This search addresses the strain along [100] under uniaxial stress at which SiGeO4 (Cmmm) attains a static permittivity of 12.93 (tolerance 0.06), using VASP at the PBE level. The search was confined to the discrete settings -2.4, -1.2, 0, +1.2 and +2.4 %.

A value of 13.41 results from the initial calculation at 0 %.

A value above the target is obtained, so a second point is required to establish the trend. At +2.4 %, 14.89 results.

Linear estimation based on the last two runs gives a setting of about −0.8 %. The run at −1.2 %, the closest available, results in 13.11.

The direction is confirmed but the distance is too short, so the next run is placed at −2.4 %. It results in 12.97.

The tolerance is therefore satisfied, and the search was completed after four runs.